# Which biaxial strain in the (001) plane gives K2SeBr6 (Fm-3m) the in-plane stress we want?

At which biaxial strain in the (001) plane does the in-plane stress of K2SeBr6 (Fm-3m) reach 0.18 GPa, within 0.02 GPa? I answer this with PBEsol calculations in VASP. You can choose among -1, -0.5, +0.5 and +1 %, since these are the settings at which runs can be done.

Starting at +0.5 %, I obtain 0.10 GPa.

The value so far is too low. Since more stretching needs more tensile stress, I know which side to search on, and I try +1 % next. It gives 0.19 GPa.

This meets the target of 0.18 GPa within the tolerance, and the search stops.

If I interpolate between the runs, I expect exactly 0.18 GPa at about +0.944 %.